At which shear strain between [110] and [001] does the band gap of C (diamond) reach 3.87 eV, within 0.01 eV? Answered by WC calculations in Elk. All structures had been relaxed with PBEsol before these calculations. The settings are limited to 0, +1.5, +3 and +4.5 %.

First run at +1.5 %: 4.04 eV. Above target, direction unknown. Second run at +3 %: 3.98 eV. By a linear estimate the target lies at about +5.7 %. Next run at +4.5 %, the nearest setting: 3.87 eV. This lies within tolerance. No further runs are needed.